# Searching among crystals of space group P-6m2 for a wanted longitudinal speed of sound

Using PET-OMAD-S in UPET, we calculate the longitudinal speed of sound of 12 crystals of space group P-6m2 one by one until a value of 7.11 km/s, within 0.10 km/s, turns up.

The mean atomic mass of each candidate is already known and listed below:

```
candidate  mean atomic mass (u)
Sc5GaN6                   31.55
Os7Re                    189.73
Zr3HfAlN3                 65.15
HfTi2NbN4                 52.89
HfNbV2N4                  53.66
Ta2VN3                    75.81
Cu2BiSb                  114.46
MgTiAl2N4                 22.77
Nb4Se3S                   80.07
TaVN2                     64.98
NbW2CN2                   83.44
HfAlWC                   100.33
```

The choice is guided by earlier results for crystals of space group P-6m2, where a higher mean atomic mass mostly went along with a lower longitudinal speed of sound. We start with NbW2CN2. Its longitudinal speed of sound comes out as 6.80 km/s. Because the result is too low, Ta2VN3 is calculated next. Its mean atomic mass of 75.81 u is lower, and it yields 6.87 km/s. The result is below the target, which points to a crystal with a lower mean atomic mass. For Zr3HfAlN3, with a mean atomic mass of 65.15 u, the value obtained is 6.43 km/s. The result for Zr3HfAlN3 moved away from the target, against the rule of thumb, so the mean atomic mass is not all that counts. The search goes on. Because the result is too low, HfTi2NbN4 is calculated next. Its mean atomic mass of 52.89 u is lower, and it yields 7.18 km/s. The result is close enough to 7.11 km/s, so we have found the crystal we were after.